### Finding the strain along a shortest lattice vector under uniaxial stress that gives AlSe (single layer) a chosen band gap

At what strain along a shortest lattice vector under uniaxial stress does the band gap of AlSe (single layer) reach 1.573 eV, to within 0.006 eV? We answer this with calculations using LDA in SIESTA 5.4.2. Only the settings -0.75, 0, +0.75 and +1.5 % are open to calculation, and no values in between can be tried.

Starting at 0 %, we find 1.615 eV. We are above the target, and one run cannot show the way. A second run, at -0.75 %, gives 1.643 eV. Wrong direction, then. At +0.75 %, on the other side, the result is 1.586 eV. The last step went the right way but not far enough, so we go on to +1.5 %. This gives 1.554 eV. Here the search cannot succeed. The target of 1.573 eV falls between the results for the adjacent settings +0.75 % and +1.5 %, and neither is within the tolerance. The nearer result belongs to +0.75 % and is 1.586 eV. A straight-line estimate puts the target at about +1.05 %.